Calculations with r2SCAN in VASP 6.6.1 were used to establish at which share of Se replaced by S the lattice parameter b of WMoSe4 (single layer) comes to 5.744 Å, with a tolerance of 0.010 Å. Runs can be carried out at 0, 37.5, 62.5, 75 and 100 % and at no other settings.

The first run, at 62.5 %, gave 5.598 Å.
As the result lies below the target and the trend is not yet known, a second point was calculated at 0 %, with the result 5.749 Å.
The required value of 5.744 Å is reproduced within the tolerance. No further settings were tried.